Using WC in SIESTA, we calculate the mean nearest-neighbour distance of 9 crystals of space group P4/mmm that contain ruthenium one at a time until we find one that reaches 2.5092 Å within 0.0080 Å. The mean atomic mass of each candidate is known beforehand and is listed below.

| candidate | mean atomic mass (u) |
|---|---|
| TaRu | 141.01 |
| La2TiRuO6 | 52.28 |
| Ta3Ru5W2 | 141.59 |
| PtRu | 148.07 |
| Al2NiRu | 53.43 |
| NiRuGe2 | 76.26 |
| MgRu | 62.69 |
| NiCu2Ru | 71.71 |
| NiRu | 79.88 |

For crystals of space group P4/mmm that contain ruthenium, earlier results suggest that the mean atomic mass and the mean nearest-neighbour distance tend to rise together: a higher mean atomic mass mostly comes with a larger mean nearest-neighbour distance. This helps us choose among the candidates.

For the first candidate, NiRu, the mean nearest-neighbour distance comes to 2.5681 Å.

This is too high, so a crystal with a lower mean atomic mass is chosen next: NiCu2Ru, with a mean atomic mass of 71.71 u. It gives 2.5048 Å.

Since this is within the tolerance of the target, this crystal is the one we were looking for.